You vary the pressure for Al2GaInN4 (P-6m2) until its lattice parameter a comes to 3.427 Å within 0.002 Å. The calculations run in UPET 0.3.1 with PET-OMAD-S+D3(BJ). You can run the calculation only at 0, 2, 4, 6 and 8 GPa.

Run one uses 0 GPa and returns 3.447 Å. So far the result is too high. We know that pressure usually shortens the lattice parameters. This tells us which side to search, and the next run uses 4 GPa, which gives 3.428 Å. That meets the target within the tolerance. The search ends here, after two runs.